The task was to find a crystal with a band gap of 7.129 eV, within 0.200 eV, among 8 crystals of space group Fd-3m. Calculations used HSEsol in VASP, one crystal after another. Before these calculations, the structures were relaxed with PBE.

We already had the mean atomic mass of all candidates. Here it is.

| candidate | mean atomic mass (u) |
|---|---|
| SiO2 | 20.0 |
| Sn2Bi2O7 | 69.8 |
| CO2 | 14.7 |
| Sn3As4 | 93.7 |
| GeO2 | 34.9 |
| TiS2 | 37.3 |
| TiO2 | 26.6 |
| SnO2 | 50.2 |

For crystals of space group Fd-3m, earlier data linked mean atomic mass and band gap. A higher mean atomic mass mostly came with a smaller band gap. That guided which candidate we tried. A first calculation on Sn3As4 gave a band gap of 0.000 eV. Below the target. A crystal with a lower mean atomic mass was needed. We took SiO2 (20.0 u), which gave 7.167 eV. The crystal matched the target. We stopped here.